At which biaxial strain in the (001) plane does the density of GaAs (zinc blende) reach 5.031 g/cm³, within 0.008 g/cm³? We answer this with GFN1-xTB calculations in tblite. We can run calculations at -3, -2, -1 and 0 %, and at no other settings.

At 0 %, the starting point, the result is 4.986 g/cm³. It is well established that stretching a crystal usually lowers its density. With the current value too low, the sensible next choice is -2 %, and it yields 5.094 g/cm³.

A linear estimate from the last two results puts the target near -0.8 %. We therefore run at -1 %, the closest available setting, and obtain 5.036 g/cm³. Since this lies within the tolerance, no further runs are needed.

For reference, every run described above is collected in the following table, in the order it was carried out.

```
strain (%)	density (g/cm³)
0	4.986
-2	5.094
-1	5.036
```